Matching the maximum zone-centre vibration frequency of ZnSe (zinc blende) to a target value through the share of Zn replaced by Be

The aim is a maximum zone-centre vibration frequency of 439.2 cm⁻¹ for ZnSe (zinc blende), within 20.0 cm⁻¹. The share of Zn replaced by Be required is searched for with r2SCAN in the unnamed plane-wave code. No settings other than 0, 25, 50, 75 and 100 % were considered in the runs.

A first run at 50 % gives 512.7 cm⁻¹. The value exceeds the target, but the direction of change cannot be told from a single run. A further run at 25 % gives 446.3 cm⁻¹. The target is thus met within the tolerance after two runs.